### Searching crystals that contain carbon for a given density

We look among 14 crystals that contain carbon for one whose density equals 9.70 g/cm³ to within 0.20 g/cm³. Each candidate in turn receives a MACE-MPA-0 calculation in MACE.

The following table lists the mean atomic mass of each candidate, which is known beforehand.

```
candidate	structure	mean atomic mass (u)
ZrHfCN	P1	74
Nb2VCN2	Immm	46
NbAlCN	P3m1	36
TiMo3C4	P-6m2	48
Hf2V2CN3	C2/m	64
Ti3Ta3Al2C4	P-3m1	66
Ti2InC	P6_3/mmc	56
HfSi4Ge2C3	P3m1	47
Ta2WC3	Immm	97
GeC	R-3m	42
NbV2B2C	P-3m1	38
TiCrC	R3m	37
TaNb5C6	P-6	60
MoC	zinc blende	54
```

The choice of candidates draws on earlier results for crystals that contain carbon: within this group, a higher density mostly accompanies a higher mean atomic mass. We begin with GeC, which gives 5.46 g/cm³. Too low a value calls for a higher mean atomic mass. With 74 u, ZrHfCN fits, and its calculation yields 9.93 g/cm³. A straight line through the last two results puts the target at a mean atomic mass of about 72 u. Among the remaining candidates, Ti3Ta3Al2C4 comes nearest (66 u), and it gives 8.45 g/cm³. After three runs, the search ends without a match. The results so far, together with the rule that guides the search, place the wanted crystal at a mean atomic mass between 66 u and 74 u, but none of the untried candidates falls in that range. The closest result belongs to ZrHfCN, at 9.93 g/cm³.